## Exercise: tuning the mean nearest-neighbour distance of ZrN (rock salt) through the pressure

The mean nearest-neighbour distance of ZrN (rock salt) depends on the pressure. We look for the pressure at which it equals 2.2466 Å, within 0.0010 Å. All runs use PET-OMAD-S in UPET. The calculations are limited to the settings 0, 2.5, 5 and 10 GPa.

A first calculation at 0 GPa yields 2.2752 Å.

We have a value that is too high. It is known that pressure usually brings the atoms closer together. That points the search toward 2.5 GPa. With 2.5 GPa we obtain 2.2675 Å.

A linear estimate from the last two runs gives about 9.3 GPa. The nearest setting we can use is 10 GPa. There the value is 2.2468 Å.

The result at 10 GPa, 2.2468 Å, is close enough to 2.2466 Å. We stop after three runs.